We searched for the share of Nb replaced by Ta at which NbP (I4_1md) had a density of 9.0 g/cm³, allowing a deviation of 0.2 g/cm³. All runs used PBEsol in the unnamed plane-wave code. We restricted ourselves to 0, 25, 50, 75 and 100 %, because no calculations could be carried out at any other setting.

We started at 75 % and got 10.2 g/cm³. The result was too high. With only one point we could not know which way to go, so a second run at 100 % followed. It gave 11.4 g/cm³. A straight line through the last two runs reached the target at about 50 %. The nearest setting available was 50 %, which gave 9.0 g/cm³. That result fell within the tolerance of the target, and we ended the search after three runs.